# How the pressure controls the lattice parameter a of In2CoCu (P-6m2)

Using VASP and PBEsol, we look for the pressure at which the calculated lattice parameter a of In2CoCu (P-6m2) equals 3.0309 Å, allowing a deviation of 0.0060 Å. The calculations in this exercise can only be run at the following settings: 0, 3, 6, 9 and 12 GPa.

The first calculation, at 9 GPa, yields 2.9441 Å. Since the value is too low and pressure usually shortens the lattice parameters, there is no need to test settings on the other side. The next run, at 6 GPa, produces 2.9698 Å. If we draw a straight line through the two most recent results, it meets the target near -1.1 GPa. We therefore run at 0 GPa, the closest setting we can use, and get 3.0336 Å. The result is within the accepted tolerance, so we can stop.